This example shows how to search 12 crystals of four elements for a band gap of 1.05 eV, to within 0.10 eV, by calculating the band gap of one candidate at a time with PBEsol in Quantum ESPRESSO. The table below lists the mean atomic mass of each candidate, which is already known.

| candidate | structure | mean atomic mass (u) |
|---|---|---|
| Li2Nb2Te3O3 | R3 | 63 |
| Cr2CuAgO4 | C2/m | 42 |
| Sc2Zn2CdPd | Amm2 | 73 |
| Ca4ZnCdN4 | Cmmm | 39 |
| MgZnSn2O4 | Pm | 49 |
| CaMg7O2F12 | Pm | 21 |
| InB3As2N2 | R3m | 41 |
| Al2BSbAs2 | P3m1 | 56 |
| GaIn2BAs4 | Pm | 76 |
| Ti3TaSi2Ge2 | Pmmm | 66 |
| BaAl2SnO6 | R32 | 41 |
| BaCaZr2O6 | Pmm2 | 46 |

For crystals of four elements, earlier results suggest that the band gap is mostly smaller where the mean atomic mass is higher. This is our guide in choosing the next candidate.

1. Our first calculation is for GaIn2BAs4, and it gives 0.00 eV.
2. We are below the target, so we go to Ti3TaSi2Ge2, whose mean atomic mass is lower at 66 u. This gives 0.00 eV.
3. That is too low, so we pick a crystal with a lower mean atomic mass: Al2BSbAs2, whose mean atomic mass is 56 u. It gives 0.00 eV.
4. Too low. Following the rule of thumb, we move to a lower mean atomic mass and try BaCaZr2O6 (46 u), which gives 3.24 eV.
5. The last two results define a straight line that reaches the target at a mean atomic mass of about 53 u. MgZnSn2O4, with 49 u, is the closest of the remaining crystals, and it gives 1.44 eV.

It is worth pausing to see why we stop here. The guiding rule, together with what we have calculated, tells us that mean atomic mass ought to lie between 49 u and 56 u. When we check the remaining candidates, none of them does. The best result we obtained was for MgZnSn2O4, at 1.44 eV, after five runs in all.